**Screening crystals that contain silicon for a target band gap**

Search among 11 crystals that contain silicon for a band gap of 1.43 eV, tolerance 0.09 eV. Method: MS2 in VASP, one candidate per run. Before these calculations, the structures were relaxed with PBEsol. The search starts from the known mean atomic mass of each crystal, listed here.

| candidate | mean atomic mass (u) |
|---|---|
| Si3Ge2Sn (Imm2) | 58.04 |
| HfSi3C4 (P-4m2) | 38.85 |
| Pd4Si3Ge (Pm) | 72.82 |
| Ti3Co3SiGe2 (P-62m) | 54.86 |
| Si3Sn4Pb9 (P3m1) | 151.49 |
| TiSiC2 (R3m) | 24.99 |
| Ni6Pd2Si7Ge (Pm) | 52.14 |
| SiGe (wurtzite) | 50.36 |
| ZrTi2VSi4 (Pmmm) | 43.78 |
| HfSiO4 (Cmmm) | 45.10 |
| SiGe2SnO8 (Immm) | 35.00 |

The choice follows a trend seen in earlier results. For crystals that contain silicon, those with a higher mean atomic mass mostly have a smaller band gap.

ZrTi2VSi4 is calculated first and gives 0.00 eV.

Too low. Next is a crystal with a lower mean atomic mass: TiSiC2, at 24.99 u. It gives 1.42 eV.

This crystal fits the target 1.43 eV. The search ends here, after two runs.